## Selection among crystals that contain molybdenum by transverse speed of sound

To identify which of 15 crystals that contain molybdenum has a transverse speed of sound of 1.54 km/s within 0.10 km/s, we compute the transverse speed of sound of individual candidates sequentially with MACE-MPA-0 in MACE 0.3.16.

The volume per atom of each candidate, known from earlier calculations, is listed below.

| candidate | structure | volume per atom (Å³) |
|---|---|---|
| Ta5Mo3 | P4/mmm | 17.2 |
| Nb3W2Mo | P3m1 | 16.9 |
| TaNbMo | P3m1 | 17.3 |
| Ru6WMo | P-6m2 | 14.5 |
| AgMo | R-3m | 16.5 |
| TaCo4Mo | P-6m2 | 12.5 |
| HfMoN2 | P-3m1 | 11.3 |
| MoPb2 | P6_422 | 22.6 |
| V3Mo | Cmcm | 14.0 |
| Ti3MoSi2 | Fmm2 | 15.0 |
| ZrMo2N3 | C2/m | 11.2 |
| ZrNbMo2 | Heusler | 17.9 |
| FeNi2Mo | Pmmm | 12.3 |
| Zr2Al12WMo | Pmmm | 15.8 |
| TiCo4Mo | F-43m | 12.3 |

As earlier results for crystals that contain molybdenum show, candidates whose volume per atom is larger usually have a transverse speed of sound that is lower. The search is steered by this trend.

For the first candidate, ZrNbMo2, the calculation yields 1.69 km/s. This result is too high, so a crystal with a larger volume per atom is chosen next: MoPb2, with a volume per atom of 22.6 Å³. It gives 1.57 km/s. Its result meets the target of 1.54 km/s, so this is the crystal that was looked for.